The aim is to find, among 12 crystals that contain magnesium, one with a formation energy of -2.287 eV/atom to within 0.060 eV/atom. Each candidate is calculated in turn with vdW-DF-C09 in SIESTA.

Earlier calculations give the mean nearest-neighbour distance of each candidate:

| candidate | mean nearest-neighbour distance (Å) |
|---|---|
| MgO (rock salt) | 2.120 |
| MgSn5O6 (P4mm) | 2.193 |
| MgGa2SiO6 (P-6m2) | 1.839 |
| Mg2SO (P4/mmm) | 2.393 |
| MgTiSe3 (P4mm) | 2.467 |
| Mg2Zn2CdSe5 (Imm2) | 2.536 |
| MgSn3O4 (I4mm) | 2.107 |
| MgHgO2 (R-3m) | 2.026 |
| MgSc3O (Pm-3m) | 2.411 |
| MgTa3 (Pm-3n) | 2.696 |
| Mg2SeS (Cm) | 2.507 |
| MgZnO2 (P4/mmm) | 2.126 |

In earlier results for crystals that contain magnesium, the mean nearest-neighbour distance and the formation energy mostly rose together, with a larger mean nearest-neighbour distance matching a higher formation energy. This informs which candidate comes next. The calculation for Mg2Zn2CdSe5, the first candidate, yields a formation energy of -0.851 eV/atom. The result exceeds the target. We move to a smaller mean nearest-neighbour distance and take MgO (2.120 Å), which yields -3.081 eV/atom. A straight line through the last two results puts the target at a mean nearest-neighbour distance of about 2.268 Å. Of the remaining candidates, MgSn5O6 comes nearest (2.193 Å), and it gives -1.666 eV/atom. From the last two results, a linear estimate points to a mean nearest-neighbour distance of roughly 2.161 Å. Among those left, MgZnO2 is closest with 2.126 Å. It returns -2.293 eV/atom. The result is close enough to -2.287 eV/atom, and this crystal completes the search.